In this part we want to find which of 15 crystals of space group P4/mmm has an elastic constant C44 of 25.7 GPa, within 4.0 GPa. The elastic constant C44 is calculated for one candidate at a time with PET-OMat-S in UPET.

We start from the mean nearest-neighbour distances of the candidates, which were calculated before:

```json
[
  {"candidate": "GeSnS2", "mean nearest-neighbour distance (Å)": 2.83},
  {"candidate": "TaAlRu2", "mean nearest-neighbour distance (Å)": 2.67},
  {"candidate": "TiTaMo2", "mean nearest-neighbour distance (Å)": 2.77},
  {"candidate": "Sn4Te2SeS", "mean nearest-neighbour distance (Å)": 3.10},
  {"candidate": "Mn2Cr2C", "mean nearest-neighbour distance (Å)": 2.03},
  {"candidate": "TaNbGa6", "mean nearest-neighbour distance (Å)": 2.71},
  {"candidate": "Ti2TaAl12Mo", "mean nearest-neighbour distance (Å)": 2.71},
  {"candidate": "TiCrPb2O6", "mean nearest-neighbour distance (Å)": 2.12},
  {"candidate": "Nb3W", "mean nearest-neighbour distance (Å)": 2.84},
  {"candidate": "GaFe2Co3", "mean nearest-neighbour distance (Å)": 2.46},
  {"candidate": "MnFeCoNi5", "mean nearest-neighbour distance (Å)": 2.49},
  {"candidate": "LuCd2Pt", "mean nearest-neighbour distance (Å)": 2.91},
  {"candidate": "RuMo", "mean nearest-neighbour distance (Å)": 2.74},
  {"candidate": "Zr2HfTiN4", "mean nearest-neighbour distance (Å)": 2.26},
  {"candidate": "Fe6CoNi", "mean nearest-neighbour distance (Å)": 2.46}
]
```

Earlier results for crystals of space group P4/mmm show that those with a larger mean nearest-neighbour distance mostly have a lower elastic constant C44. We used this to guide which candidate to try.

For MnFeCoNi5, our first candidate, we get an elastic constant C44 of 116.1 GPa. The value is above the target, so we picked Sn4Te2SeS, which has a larger mean nearest-neighbour distance (3.10 Å). Its result is 10.4 GPa. Drawing a straight line through the two latest results, we expect the target near a mean nearest-neighbour distance of 3.01 Å. The closest remaining candidate is LuCd2Pt at 2.91 Å, which gives 26.5 GPa. This crystal fits the target of 25.7 GPa, and the search ends after three runs.